For CaC2 (I4/mmm) we seek the thickness of a film with (110) faces that brings its electron affinity to 3.31 eV, allowing a tolerance of 0.01 eV. The calculations are run with LAK in VASP. All geometries were taken from earlier relaxations with r2SCAN. Only the settings 8.1, 10.8, 13.5 and 16.2 Å can be computed. Intermediate values are not available.

Starting at 10.8 Å, the result is 3.24 eV. Since the result is too low and its trend is not yet known, a second calculation is carried out at 16.2 Å, giving 3.31 eV. This is within the tolerance, so the search stops here.